Aim: find the pressure at which TaNb2AsO10 (Pm) has a change in volume per atom of −5.76 %, within 0.30 %. The runs use r2SCAN in VASP. Runs can only be done at 4, 8, 12 and 16 GPa. Nothing in between is available.

The first run, at 4 GPa, gives −2.27 %. As the opening run used the end-most setting and the result was too high, the search can only go one way from here. 8 GPa gave −4.17 %.

On a straight line through the last two results, the target would lie at about 11.3 GPa. The nearest setting to hand is 12 GPa. It gives −5.85 %. Inside the tolerance, so no further runs are needed. Three runs in all.